# Pressure required for a target lattice parameter a in Si3Ge4Sn (Amm2)

Task: find the pressure at which the lattice parameter a of Si3Ge4Sn (Amm2) reaches 3.958 Å, within 0.003 Å. Calculations with PET-MAD-S 1.6 in UPET answer this. Permitted settings for the runs are 0, 1, 2, 3 and 4 GPa. Intermediate values are not available.

At 0 GPa, the result is 4.017 Å. The current value is too high, and pressure usually shortens the lattice parameters. The search therefore moves to 1 GPa. The result there is 3.998 Å. A straight-line estimate gives about 3.1 GPa. The nearest setting, 3 GPa, yields 3.964 Å. Not far enough yet. A run further on, at 4 GPa, gives 3.948 Å. Look at 3 GPa and 4 GPa. No other setting lies between them. The target of 3.958 Å falls between their results. But both results miss the tolerance. So the search ends with 3 GPa as the closest, at 3.964 Å. Drawing a straight line between the two results gives about 3.4 GPa.